This part looks for the pressure that gives GaAlP2 (R3m) a volume per atom of 20.128 Å³, within 0.070 Å³. All runs use PET-OMat-S in UPET 0.3.1. Calculations are only available at the following settings: 0, 1.5, 3 and 6 GPa.

We start at 0 GPa, which gives 20.875 Å³. With the value too high at this point, the physics helps: pressure lowers the volume per atom. Following that, the next setting is 3 GPa, which gave 20.149 Å³. This meets the target of 20.128 Å³ within the tolerance, so no further runs are needed.